At which pressure does Ba2ZrRuO6 (P4/mmm) reach a volume per atom of 13.785 Å³, within 0.020 Å³? Runs with r2SCAN in the unnamed code answer this. We can compute at 0, 1.5, 3, 4.5 and 6 GPa, and at no setting in between.

The first calculation, at 4.5 GPa, returns 13.569 Å³. As pressure lowers the volume per atom, a value that is too low calls for a step toward 1.5 GPa. That run gives 13.792 Å³. This result is close enough to 13.785 Å³, and the search ends. Interpolated setting for exactly 13.785 Å³: about 1.59 GPa.